The task: find the shear strain between [001] and [110] at which SnS2 (Fd-3m) has a band gap of 1.37 eV, to within 0.02 eV. We compute with r2SCAN in the unnamed plane-wave code. Only 0, +1.8, +3.6 and +5.4 % are available as settings for the runs.

The first run, at 0 %, gives 1.53 eV.

The run at the extreme setting returns a value above the target. This leaves settings on one side only, and the next candidate there is +1.8 %. It yields 1.48 eV.

The linear estimate from the last two runs points to about +5.8 %. We run at +5.4 %, the closest available setting, and obtain 1.32 eV.

The last two runs, joined by a straight line, reach the target near +4.3 %. The run at +3.6 %, the nearest setting, returns 1.41 eV.

We find no setting that satisfies the tolerance. The target 1.37 eV falls between the results of the adjacent settings +3.6 % and +5.4 %. The nearer one is +3.6 %, at 1.41 eV, and a straight line through both results crosses the target at about +4.4 %.